Among 11 crystals of space group R3 that contain nitrogen, I looked for one with a minimum optical phonon frequency of 166.4 cm⁻¹, within 3.0 cm⁻¹, calculating the minimum optical phonon frequency with PET-OMAD-S in UPET for one candidate at a time. From earlier calculations, the bulk modulus of every candidate is already known. The values are as follows.

| candidate | bulk modulus (GPa) |
|---|---|
| Si3Sn3N8 | 173 |
| Y2Sc3GaN6 | 147 |
| Zr6CN3 | 176 |
| SrHfC3N6 | 36 |
| AlGa7As6N2 | 76 |
| Al2Ga3InN6 | 175 |
| Zn2Ge2N3Cl3 | 102 |
| Mg2Ge2N3Cl3 | 78 |
| Ge3Sn3N8 | 128 |
| Si3Ge3N8 | 223 |
| Sc3Al2GaN6 | 159 |

To choose the next candidate, I relied on earlier results for crystals of space group R3 that contain nitrogen: those with a higher bulk modulus mostly show a higher minimum optical phonon frequency.

1. The search began with Si3Sn3N8, which gave 105.2 cm⁻¹.
2. This value is too low. A higher bulk modulus was called for, so I chose Si3Ge3N8, at 223 GPa, which gave 165.2 cm⁻¹.

This crystal is therefore the one sought, found after two runs.